Search over share of O replaced by S for SrO (rock salt). Target transverse speed of sound: 3.43 km/s ± 0.02 km/s. Method PBEsol, program Quantum ESPRESSO. The available settings are 0, 25, 50, 75 and 100 %, and no others can be run.

Run 1: 100 %, result 3.04 km/s. Too low on the first run, which already used an extreme setting. The search can only continue on the opposite side. 50 % gives 3.20 km/s. Right direction, not far enough. Next run at 25 %: 3.30 km/s. Moving further in the same direction, to 0 %: 3.42 km/s. This result is close enough to 3.43 km/s, and the search ends.